Finding the pressure that gives Si5SnC6 (P3m1) a target lattice parameter a

The question addressed here is what pressure gives Si5SnC6 (P3m1) a lattice parameter a of 3.09 Å, to within 0.01 Å. Each step is a calculation with PET-MAD-S 1.6, carried out in UPET. The available settings are limited to 0, 5, 10 and 15 GPa.

A first calculation at 10 GPa returns 3.12 Å. The value so far is too high. Since pressure usually shortens the lattice parameters, the next run used 15 GPa, which gave 3.09 Å. The result falls within the tolerance, which completes the search.